The aim is to identify, among 9 crystals of space group R3, a crystal whose formation energy is -3.64 eV/atom to within 0.10 eV/atom. Candidates are calculated one after another with MACE-MPA-0 using MACE 0.3.16.

The candidates and their known mean atomic mass are as follows.

| candidate | mean atomic mass (u) |
|---|---|
| LaSc3O6 | 37.0 |
| AlInO3 | 38.0 |
| LaAlBi2O6 | 68.0 |
| Ag6AsPO6 | 60.7 |
| Mg2TiGeSe6 | 64.3 |
| NaHgAs3O6 | 49.5 |
| Y3AlO6 | 39.0 |
| La4Y2O9 | 58.5 |
| Al2Ga5BiO12 | 40.2 |

In earlier results for crystals of space group R3, the formation energy was mostly higher when the mean atomic mass was higher. This tendency is used to select among the candidates.

Calculated first, Mg2TiGeSe6 has a formation energy of -0.78 eV/atom. As the result exceeds the target, the next candidate should have a lower mean atomic mass. LaSc3O6, with 37.0 u, yields -3.63 eV/atom. With this result the target of -3.64 eV/atom is met within the tolerance, and this crystal is therefore the answer.